We look for the biaxial strain in the (0001) plane at which CaZnCdS3 (P3m1) has a strain normal to the plane of 0.73 %. A result within 0.10 % of this counts as a match. All runs use PET-OMat-S in UPET. It helps to know from the start that runs are possible only at -2, -1, +1 and +2 % and at no setting in between.

The search starts at +1 %, where the result is -0.75 %. Let us use what we know from physics. The current value is too low, and a crystal that is stretched in a plane usually gets thinner across it. That points us toward -2 %, and the calculation gives 1.44 %. If we draw a straight line through the last two results, it meets the target at roughly -1.0 %. We take the closest available setting, -1 %, and get 0.73 %. The result at -1 % is 0.73 %, and this is close enough to 0.73 %. In total we needed three runs.